Finding the share of Se replaced by S that gives Na6ZnSe4 (P6_3mc) a desired lattice parameter c

The question here is at which share of Se replaced by S the lattice parameter c of Na6ZnSe4 (P6_3mc) reaches 6.8687 Å, within 0.0100 Å. Calculations with r2SCAN in GPAW are used to answer it. Calculations are available only at the following settings: 0, 25, 50, 87.5 and 100 %.

We begin at 25 % and obtain 7.0406 Å. This is too high, and from one run alone we cannot tell which way to go. A second run at 50 % gives 7.0329 Å. We are closer but not there yet, so the next run goes further, to 100 %. It yields 6.8711 Å. This is close enough to 6.8687 Å to end the search, which took three runs in total.